Finding the biaxial strain in the (001) plane that gives NiIrSiGe (Pm) the density I want

To find the biaxial strain in the (001) plane at which NiIrSiGe (Pm) has a density of 10.736 g/cm³ (within 0.010 g/cm³), I ran a series of PBEsol calculations with GPAW 26.7.0. Runs are only possible at -2.25, -1.5, -0.75 and 0 %, so the answer has to come from one of those settings.

The first run, at 0 %, gives 10.666 g/cm³. Because stretching a crystal usually lowers its density, a result that is too low points toward -1.5 %. Running that setting gives 10.811 g/cm³. Drawing a straight line through the two most recent points puts the target near -0.72 %, so the next run is at -0.75 %, the closest setting available, and it yields 10.738 g/cm³. That falls within the tolerance, so no further runs are needed.